Finding the biaxial strain in the (001) plane that gives Zr3HfO8 (P-4m2) a chosen mean nearest-neighbour distance

For Zr3HfO8 (P-4m2), we look for the biaxial strain in the (001) plane that gives a mean nearest-neighbour distance of 2.0890 Å, to within 0.0010 Å. Each run is a PBE calculation in GPAW. Only the settings -0.8, 0, +0.8 and +1.6 % are open to calculation, and no values in between can be tried.

The first run, at 0 %, gives 2.0739 Å.

So far the value is too low. Physics gives a clear hint here: stretching a crystal usually moves its atoms apart. Following that hint, we move to +1.6 % and obtain 2.0894 Å.

This is within the tolerance, and the search ends here after two runs.